# Search over biaxial strain in the (0001) plane for a target density of AlInAsP (P3m1)

This search looks for the biaxial strain in the (0001) plane at which AlInAsP (P3m1) reaches a density of 4.239 g/cm³, within 0.008 g/cm³. I ran the calculations with PBE in GPAW 26.7.0. I can only run calculations at the following settings: -2.4, -1.6, -0.8 and 0 %.

I started at -2.4 % and obtained 4.297 g/cm³.

So far the result is too high. It is known that stretching a crystal usually lowers its density. On that basis I continued with -1.6 %, which gave 4.244 g/cm³. The result lies within the tolerance of the target, so no further runs are needed.